Finding the biaxial strain in the (010) plane that gives Ti3NbB4 (Pm) a chosen density

At which biaxial strain in the (010) plane does the density of Ti3NbB4 (Pm) come to 5.451 g/cm³, within 0.020 g/cm³? This is answered with calculations using PBE in VASP 6.6.1. At settings other than -3.6, -2.4, -1.2 and 0 %, no runs could be done.

At 0 %, the first calculation gives 5.342 g/cm³. Up to this point the value was too low. It is known that stretching a crystal usually lowers its density, so the search moved to -2.4 % and obtained 5.556 g/cm³. A linear estimate based on the last two runs points to about -1.2 %. We therefore run at -1.2 %, the closest available setting, and obtain 5.449 g/cm³. This meets the target within the tolerance, which ended the search.